**Matching a set maximum zone-centre phonon frequency without LO shift among crystals of space group P2/m**

Among 11 crystals of space group P2/m, the search looks for a maximum zone-centre phonon frequency without LO shift of 755.78 cm⁻¹, within 100.00 cm⁻¹. Each candidate is calculated in turn with MACE-MPA-0+D3(BJ) in MACE 0.3.16.

Earlier calculations give the following bulk modulus for the candidates.

| candidate | bulk modulus (GPa) |
|---|---|
| Mg4TiSnO8 | 149.4 |
| Sb4Te5Se | 35.5 |
| ZrPtS4 | 50.7 |
| Bi4Te3S3 | 37.6 |
| AgAsH4O4 | 43.4 |
| AgSbH4O4 | 42.8 |
| GaInCu2O4 | 134.6 |
| BaSrAs4O12 | 111.7 |
| MgZnI4 | 19.6 |
| LiInI2Br2 | 18.3 |
| BaSrP4O12 | 140.7 |

Earlier results for crystals of space group P2/m show that those with a higher bulk modulus mostly have a higher maximum zone-centre phonon frequency without LO shift. This guides the choice here.

First: MgZnI4, with a maximum zone-centre phonon frequency without LO shift of 243.48 cm⁻¹.

Too low. Next comes Bi4Te3S3, with a higher bulk modulus of 37.6 GPa, giving 226.19 cm⁻¹.

The result for Bi4Te3S3 moved away from the target, against the rule of thumb. Bulk modulus is not all that counts. The search goes on. To bring the value up, ZrPtS4 follows, whose bulk modulus of 50.7 GPa is higher. Result: 327.52 cm⁻¹.

Joining the last two results by a straight line points to a bulk modulus of about 106.1 GPa. Among the rest, BaSrAs4O12, at 111.7 GPa, is closest. Its result is 726.06 cm⁻¹.

This is the crystal the search was for, and no further candidate is checked.